**Finding the pressure that gives SnPbSeO2 (I4mm) a chosen density**

The aim is to find the pressure that gives SnPbSeO2 (I4mm) a density of 8.99 g/cm³, to within 0.05 g/cm³. Runs with PBEsol in VASP 6.6.1 settle the question. Runs are available only at the following settings: 0, 3, 6 and 9 GPa.

The search starts at 3 GPa, which gives 8.68 g/cm³. So far the result is too low. It is known that pressure raises the density, which points the search toward 6 GPa. That run gives 8.97 g/cm³. This result is close enough to the target of 8.99 g/cm³, and the search stops after two runs.